Crystals of space group Cmmm that contain oxygen screened for bulk modulus

Target: a bulk modulus of 152 GPa, within 5 GPa. Candidates: 10 crystals of space group Cmmm that contain oxygen. Method: MACE-MPA-0 in MACE, one candidate per run. Values of volume per atom for each candidate, from earlier calculations, are listed below.

\begin{tabular}{lr}
\hline
candidate & volume per atom (Å³) \\
\hline
K3TaSb2O9 & 13.06 \\
Ir2RuWO8 & 11.32 \\
NaLaZr2O6 & 13.94 \\
Bi4TeSO4 & 19.22 \\
Hf2Sn3O10 & 12.65 \\
Ru3WO8 & 11.21 \\
Ti2Sn3O10 & 11.79 \\
Pt2PbO3 & 16.01 \\
Zr2Sn3O10 & 12.94 \\
TaSO & 15.49 \\
\hline
\end{tabular}

Earlier results for crystals of space group Cmmm that contain oxygen show that those with a larger volume per atom mostly have a lower bulk modulus. This guides the choice of candidates.

Starting with Ti2Sn3O10, the result is 179 GPa.

Since the value is above the target, K3TaSb2O9 is chosen next for its larger volume per atom of 13.06 Å³. It yields 149 GPa.

The result matches the target, which identifies this crystal as the one sought and ends the search.